The goal is the strain along [110] under uniaxial stress at which Al4SbAsP2 (P-42m) has a volume per atom of 22.943 Å³, to within 0.030 Å³. Runs use MACE-MPA-0 in MACE 0.3.16. The calculations can be run at -3.6, -2.4, -1.2 and 0 % and at no other settings.

The search begins at −1.2 %, with a result of 23.122 Å³. Stretching a crystal usually gives it more volume. With the value so far too high, the search continues at −2.4 %, which yields 22.997 Å³.

Still short of the target, so we continue in the same direction to −3.6 % and get 22.869 Å³. The closest result is 22.997 Å³ for −2.4 %, which is still outside the tolerance. Its neighbour setting gives a result on the other side of 22.943 Å³, so the target lies between −3.6 % and −2.4 %. A straight line through both results crosses the target at about −2.9 %.